## Progress on finding the thickness of a film with (11-20) faces that gives SnPbSe2 (R-3m) the wanted minimum direct gap

Using PBE in the unnamed plane-wave code, we searched for the thickness of a film with (11-20) faces that brings the minimum direct gap of SnPbSe2 (R-3m) to 0.58 eV, with a tolerance of 0.04 eV. Only the settings 4.3, 8.7, 13 and 17.3 Å were available for runs, and no values between them have been computed.

Our starting point was 13 Å, where the calculation gave 0.74 eV.

The result lay too high. To learn which way to move, we ran a second calculation at 17.3 Å, giving 0.58 eV. This lies within the tolerance, so the search ended here after two runs.